Finding the biaxial strain in the (0001) plane at which Ti2AlW2C3 (P3m1) reaches a target volume per atom

At which biaxial strain in the (0001) plane does the volume per atom of Ti2AlW2C3 (P3m1) reach 12.26 Å³, within 0.02 Å³? We answer this with PET-OMat-S calculations in UPET 0.3.1. Only a fixed set of settings can be used. These are 0, +0.5, +1 and +1.5 %.

The first run, at 0 %, gives 12.05 Å³. The last run gives a value that is too low. The next setting follows from the fact that stretching a crystal usually gives it more volume. It is +0.5 %, and it gives 12.13 Å³. A straight line through the last two runs reaches the target at about +1.31 %. The nearest available setting is +1.5 %. It gives 12.29 Å³. The target lies between the results at +0.5 % and +1.5 %. So we try +1 %, which lies between them. It gives 12.21 Å³. The search ends without a match. The settings +1 % and +1.5 % are next to each other, and 12.26 Å³ lies between their results. Both miss the tolerance. +1.5 % comes closest, at 12.29 Å³. Linear interpolation between the two gives about +1.31 %.

All runs described above are listed here in order.

```
strain (%)  volume per atom (Å³)
0                          12.05
0.5                        12.13
1.5                        12.29
1                          12.21
```